### Tuning the mean nearest-neighbour distance of LaCuO2 (R-3m) through the biaxial strain in the (0001) plane

The task was to set the biaxial strain in the (0001) plane so that LaCuO2 (R-3m) had a mean nearest-neighbour distance of 1.9497 Å, within 0.0005 Å. Calculations with r2SCAN+D3(BJ)-ATM+SOC in the unnamed code answered it. Runs were possible only at -2.4, -1.2, 0, +1.2 and +2.4 %.

A first run at 0 % came out at 1.9541 Å. We had a value that was too high. The physics was clear: stretching a crystal usually moves its atoms apart. So -1.2 % came next. Its result was 1.9518 Å.

We drew a straight line through the last two results. It hit the target near -2.3 %. We ran the closest setting, -2.4 %, and got 1.9497 Å. The result was close enough to the target of 1.9497 Å. The search ended after three runs.